### Which of the crystals that contain titanium has the wanted formation energy

The target is a formation energy of -1.308 eV/atom, within 0.090 eV/atom. There are 11 crystals that contain titanium to choose from. Candidates are calculated one by one, using PBE in the unnamed code.

Each candidate's mean nearest-neighbour distance comes from an earlier calculation. The table gathers these values.

```
candidate            mean nearest-neighbour distance (Å)
Ti2SnPb3O9 (P4/mmm)                                2.148
TiNbNi2Si4 (P2/m)                                  2.443
SrTi2PbO6 (I-42m)                                  2.122
Ti2AlCuO6 (R3)                                     1.909
TiVO4 (Imm2)                                       1.908
ZrTiS4 (Pmmn)                                      2.423
Ti2Nb3CrN6 (Cm)                                    2.112
TiPdPt2 (P4mm)                                     2.742
HfTi2MoO8 (P2)                                     1.967
TiNb3O8 (Cmmm)                                     2.011
La4Ti3O12 (R-3)                                    2.029
```

Earlier results cover crystals that contain titanium. In them, the formation energy is mostly higher where the mean nearest-neighbour distance is larger. This helps decide which candidate to try.

First comes TiNbNi2Si4. Its result is -0.454 eV/atom.

That is too high. So the next crystal should have a smaller mean nearest-neighbour distance. The choice is Ti2SnPb3O9, with a mean nearest-neighbour distance of 2.148 Å. It gives -1.949 eV/atom.

That is too low. So the next crystal should have a larger mean nearest-neighbour distance. The choice is ZrTiS4, with a mean nearest-neighbour distance of 2.423 Å. It gives -1.325 eV/atom.

The search ends here. This crystal is the one sought.